The question here: at what pressure does the maximum zone-centre phonon frequency without LO shift of TaAlO4 (Cmmm) reach 845 cm⁻¹, within 2 cm⁻¹? We answer it with PET-OMAD-S calculations in UPET. Keep in mind that the runs are limited to 0, 3, 6 and 9 GPa.

A first run at 0 GPa comes out at 831 cm⁻¹. We started at the edge of the range and landed too low. From here the search can only go one way, so we try 3 GPa. This gives 846 cm⁻¹. That is within the tolerance, so the search ends here after two runs. An interpolation between the runs puts the exact 845 cm⁻¹ at about 2.80 GPa.